Which of the crystals that contain platinum comes closest to the target longitudinal speed of sound

We set out to find which of 10 crystals that contain platinum has a longitudinal speed of sound of 4.2 km/s, within 0.1 km/s, calculating the longitudinal speed of sound with r2SCAN in the unnamed code for one candidate at a time. Previous calculations provide the volume per atom for all candidates, which are summarised in the table that follows.

```
candidate	structure	volume per atom (Å³)
Fe2Ni4Pt3	C2/m	12.637
Al6Ni3PtRu2	P4/mmm	12.759
PtSe2	Pa-3	19.738
Al2CuPt	P3m1	14.437
PtPb	NiAs type	22.296
Ti4Ni3PtGe4	P-43m	15.512
NiPtW2	Pmmm	14.288
PtIrW2	Pmm2	15.033
Ta2Pt	I4/mcm	17.561
Mn4Co3Pt	P4/mmm	12.384
```

Since earlier work on crystals that contain platinum found that a larger volume per atom usually accompanies a lower longitudinal speed of sound, the candidates were chosen with this in mind. The first candidate was Ti4Ni3PtGe4, whose longitudinal speed of sound came out as 6.0 km/s. Since the value lay above the target, the next candidate was PtPb, which has a larger volume per atom of 22.296 Å³, and its calculation returned 3.2 km/s. From a linear estimate based on the last two results we expected the target near a volume per atom of 19.873 Å³, so we took PtSe2, the closest remaining candidate at 19.738 Å³, and obtained 4.2 km/s. This is the crystal that was sought, so the search ended here after three runs.